The aim was to identify which of 13 crystals that contain titanium had a density of 11.245 g/cm³ within 0.200 g/cm³. Candidates were calculated one after the other with PBE in VASP 6.6.1.

The table below gives the known mean atomic mass of each candidate.

| candidate | structure | mean atomic mass (u) |
|---|---|---|
| Ti2Nb2Co5Ni | P4/mmm | 63.5 |
| TiMo2 | Fmmm | 79.9 |
| Ti4Si3Ge | R3 | 43.5 |
| TiNb2Co8Mo | P-4m2 | 66.8 |
| ZrTiGe2O6 | P4/mmm | 38.0 |
| TiCo2SnO6 | R3 | 38.0 |
| NaTiSi2O6 | C2/c | 22.3 |
| Ti2VMoN4 | Cm | 37.3 |
| LuTiB2O6 | R-3 | 34.0 |
| BaTiSnPbO6 | Pm | 60.7 |
| Ba2CaTi3O9 | Amm2 | 40.2 |
| TiCuRuW | P4mm | 99.1 |
| ZrTi3O8 | P2 | 30.2 |

Earlier results for crystals that contain titanium showed that those with a higher mean atomic mass mostly had a higher density. This trend guided the choice of candidates.

The first candidate was TiCo2SnO6, with a calculated density of 5.711 g/cm³. Since the value fell short of the target, the next candidate was chosen with a higher mean atomic mass. The calculation for TiCuRuW (99.1 u) yielded 11.257 g/cm³. The search among crystals ended here, as this candidate matched the target within the tolerance.